This search determines the pressure that brings the elastic constant C12 of TiAl3 (I4/mmm) to 79.3 GPa, within 1.0 GPa. Calculations use PET-OMAD-S and are performed in UPET 0.3.1. Runs are available only at the following settings: 0, 1.5, 3 and 6 GPa.

At 6 GPa, the calculated value is 100.1 GPa. Run 1 was made at an extreme setting, and its result was too high. The search therefore continues on one side only, with 1.5 GPa. Result: 86.1 GPa. A straight line through the two most recent results crosses the target at approximately -0.7 GPa. Calculated at 0 GPa: 79.4 GPa. This meets the target within the tolerance, which concludes the search.